In-plane stress of WS2 (P6_3/mmc) as a function of biaxial strain in the (0001) plane

The aim is to find the biaxial strain in the (0001) plane at which WS2 (P6_3/mmc) has an in-plane stress of -10.5 GPa, within 0.9 GPa. The in-plane stress is calculated with PBE+D3(BJ) in VASP. Calculations are available only at -3, -1.5, +1.5 and +3 %.

We start at +1.5 %, which gives 4.3 GPa.

The value so far is too high. Since more stretching needs more tensile stress, the next setting is -3 %, which gives -10.2 GPa.

This run is within the tolerance, and the search concludes after two runs.